Which of 8 crystals of space group Cm that contain oxygen has a formation energy of -1.348 eV/atom, to within 0.040 eV/atom, is determined by calculating one candidate after another with PBE+D3(BJ) in SIESTA. For all candidates, the mean atomic mass is available beforehand. The values are listed below.

| candidate | mean atomic mass (u) |
|---|---|
| MgSn3O4 | 56 |
| MgZn6CdO8 | 41 |
| Zn3CdO4 | 47 |
| Al3InO6 | 29 |
| MgZn3O4 | 36 |
| Mg2Zn2Cd2SO5 | 43 |
| Al2GaInO6 | 33 |
| Mg2Zn2Cd2S5O | 48 |

The choice of the next candidate was guided by earlier results for crystals of space group Cm that contain oxygen, according to which the formation energy mostly rises with the mean atomic mass.

The first candidate is Al2GaInO6, for which a formation energy of -2.258 eV/atom is obtained. A crystal with a higher mean atomic mass is required because the result lies below the target. Mg2Zn2Cd2S5O, with a mean atomic mass of 48 u, is calculated next and gives -1.092 eV/atom. As the value exceeds the target, a candidate with a lower mean atomic mass is chosen, namely Mg2Zn2Cd2SO5 (43 u), which yields -1.526 eV/atom. Based on a straight line through the last two values, the target lies at a mean atomic mass of approximately 45 u. The closest candidate not yet calculated is Zn3CdO4, at 47 u, and its result is -1.338 eV/atom. As this value lies within the tolerance of the target, the search among the crystals was concluded with this candidate.